The aim was to find the biaxial strain in the (0001) plane at which the Fermi velocity of AlCu (WC type) reached 7.92 ×10⁵ m/s, within 0.01 ×10⁵ m/s. This was answered with LDA calculations in the unnamed code. Only the settings 0, +0.8, +1.6 and +2.4 % were available for the runs.

A first run at +0.8 % gave 8.02 ×10⁵ m/s. Too high so far. One run alone could not show the direction, and a second was made at 0 %, with 8.12 ×10⁵ m/s. A straight line through the last two runs reached the target at about +1.60 %. The nearest setting available, +1.6 %, gave 7.92 ×10⁵ m/s. With this the target was reached within the tolerance. The search took three runs in total.